In this example we search for a value of the biaxial strain in the (001) plane. At that value, the density of Ti2ZnPd (P4/mmm) should be 7.20 g/cm³, give or take 0.01 g/cm³. We use r2SCAN in the unnamed code for every run. Keep in mind that only a few settings are available. They are -3, -2, -1 and 0 %.

Let us start with −2 %. The result is 7.26 g/cm³. The current value is too high. Here the physics helps, since stretching a crystal usually lowers its density. The next setting is therefore 0 %. It gives 7.20 g/cm³. That is what we wanted. The target of 7.20 g/cm³ is reached within the tolerance, and the search ends after two runs.